Determination of the biaxial strain in the (010) plane at which MnAlIn (Fmmm) attains a target maximum atomic spin moment

The question addressed was at which biaxial strain in the (010) plane the maximum atomic spin moment of MnAlIn (Fmmm) attains 1.612 μB, within 0.008 μB. It was answered by PBEsol calculations performed with VASP 6.6.1. The accessible settings are restricted to -2.4, -1.6, -0.8 and 0 %, and no runs are possible at any other value.

A first calculation was made at 0 %, yielding 1.678 μB.

A value above the target was obtained in the first run, which used a setting at one end of the range. The search is therefore continued on the one remaining side, with -0.8 %. The result is 1.616 μB. The tolerance is met, and the search is concluded with two runs in total.